Which of 9 sheets that contain chlorine has an effective hole mass of 1.162 mₑ, within 0.090 mₑ? To find out, the effective hole mass is calculated for one candidate at a time with r2SCAN+D3(BJ) in VASP. Each candidate's minimum direct gap is available from earlier calculations, and the table that follows sets these values side by side.

\begin{tabular}{lrr}
\hline
candidate & form & minimum direct gap (eV) \\
\hline
ZnCdBr2Cl2 & 2 layers & 4.093 \\
MgCl2 & 4 layers & 6.669 \\
YCl3 & single layer & 5.587 \\
AlCl3 & 4 layers & 6.039 \\
ZrNCl & 2 layers & 2.464 \\
BiTeCl & 3 layers & 0.599 \\
BiClO & single layer & 3.957 \\
CdCl2 & 5 layers & 4.297 \\
GaTeCl & single layer & 2.890 \\
\hline
\end{tabular}

In earlier results for sheets that contain chlorine, a larger minimum direct gap has mostly been accompanied by a larger effective hole mass. We use this trend to decide which of the candidates to examine. We start with YCl3, for which the calculation gives 2.942 mₑ. Since the value lies above the target, we turn to a crystal with a smaller minimum direct gap, namely BiClO with 3.957 eV, and obtain 0.791 mₑ. If the last two results are joined by a straight line, the target falls at a minimum direct gap of about 4.238 eV. The nearest candidate still available is CdCl2, at 4.297 eV, with a result of 1.144 mₑ. After three runs, CdCl2 gives 1.144 mₑ and so satisfies the target of 1.162 mₑ.